Rh2S3 (R-3c): locating a target volume per atom as a function of pressure

A target volume per atom of 16.676 Å³ for Rh2S3 (R-3c), within 0.040 Å³, is approached by varying the pressure, with each run computed using MACE-MPA-0 in MACE. Runs could be performed at 0, 1.5, 3 and 6 GPa only.

The search is started at 0 GPa, where 16.881 Å³ is obtained. The value obtained so far was too high. Since pressure lowers the volume per atom, the search was moved to 3 GPa, where 16.471 Å³ was obtained. From a straight line through the two most recent results, the target is expected at about 1.5 GPa. At 1.5 GPa, the nearest available setting, 16.668 Å³ is obtained. This satisfies the target of 16.676 Å³: at 1.5 GPa, a value of 16.668 Å³ is obtained after three runs.